Question: at which biaxial strain in the (001) plane does the mean nearest-neighbour distance of NiPdSiGe (Pmn2_1) reach 2.384 Å, within 0.001 Å? We answer this with MACE-MPA-0 calculations in MACE. Runs can be done at -3, -2, -1 and 0 % and nowhere else. Any answer has to come from one of these settings.

At 0 %, the first calculation gives 2.397 Å.

The search stands at a value that is too high. It is known that stretching a crystal usually moves its atoms apart. Following that, the next setting is -2 %. It gives 2.384 Å.

This meets the target. At -2 %, the value is 2.384 Å, after two runs in total.